Sought is the biaxial strain in the (001) plane that brings the volume per atom of Sn4SeS3 (Cmmm) to 24.98 Å³, to within 0.03 Å³, as calculated with PBEsol in VASP. Results can be obtained for 0, +0.75, +1.5 and +2.25 %, and for no other settings.

To begin, 0 % is tried, giving 24.32 Å³.
Here the value is too low. It is known that stretching a crystal usually gives it more volume, so +1.5 % is chosen next. The run gives 24.77 Å³.
A straight line through the last two runs reaches the target at about +2.20 %. The nearest available setting is +2.25 %, which gives 25.00 Å³.
The search therefore ends here, after three runs, with a result close enough to 24.98 Å³.